Which of 13 crystals that contain gallium has an elastic constant C33 of 361.9 GPa, within 20.0 GPa? We calculate the elastic constant C33 candidate by candidate with MACE-MPA-0+D3(BJ) in MACE.

For each candidate, the formation energy is known from earlier calculations. The table lists these values.

| candidate | structure | formation energy (eV/atom) |
|---|---|---|
| Sc4GaN5 | R-3m | −1.74 |
| GaN | wurtzite | −0.64 |
| LiGaSe2 | I-42d | −0.94 |
| Ba2TaGaN4 | P4mm | −0.94 |
| Ga4Se3S | P3m1 | −0.63 |
| Al6GaSb7 | R3m | −0.09 |
| Ga5SbAs2P2 | R3m | −0.28 |
| Y2GaInO6 | P-6m2 | −2.86 |
| ScGa2InO6 | R3 | −2.40 |
| AlGa2In2Sb5 | R3m | −0.06 |
| Ga3In5S8 | P3m1 | −0.63 |
| Ga2InCuO4 | P-6m2 | −1.55 |
| AlGaAg2O4 | R-3m | −1.77 |

Among crystals that contain gallium, a higher formation energy has mostly gone together with a lower elastic constant C33 in earlier results, and the search makes use of this.

1. The first candidate is Ga5SbAs2P2, and its elastic constant C33 comes out as 140.9 GPa.
2. This is too low, so we take a crystal with a lower formation energy next: Sc4GaN5, whose formation energy is −1.74 eV/atom. It gives 448.5 GPa.
3. The last two results define a line that meets the target at a formation energy of roughly −1.33 eV/atom. We choose Ga2InCuO4, with −1.55 eV/atom, and get 357.1 GPa.

The value meets the target of 361.9 GPa within the tolerance, so this crystal is the one we want.